Screening crystals that contain indium for a target band gap

This search looks among 12 crystals that contain indium for one with a band gap of 0.8 eV, within 0.1 eV. Candidates are calculated one by one with vdW-DF2 in SIESTA. These calculations start from structures relaxed with a different method, PBEsol.

For each candidate, the known mean atomic mass is shown in the table.

```
candidate      structure  mean atomic mass (u)
InP          zinc blende                  72.9
Ba3In2O6          I4/mmm                  67.1
Ga2In2Te3Se         Pmm2                 103.9
Al2In2AsP3          Fmm2                  56.4
Al2Ga2InP5           R3m                  46.3
MnIn2AgSe4         I-42m                  88.5
InGaZnO4             R3m                  44.8
AlInSn4N2          P-6m2                  80.6
AlInAs2            P-4m2                  72.9
GaInN2              P3m1                  53.1
In2SbP             P-4m2                  95.6
KInO2               R-3m                  46.5
```

Earlier results for crystals that contain indium show a trend. Those with a higher mean atomic mass mostly have a smaller band gap. We use this to guide the choice.

The search begins with MnIn2AgSe4. Its band gap is 0.0 eV. Since the value is too low, we move to a lower mean atomic mass. The candidate is InP (72.9 u), which gives 0.7 eV. The result is close enough to the target of 0.8 eV. This crystal is the answer, found after two runs.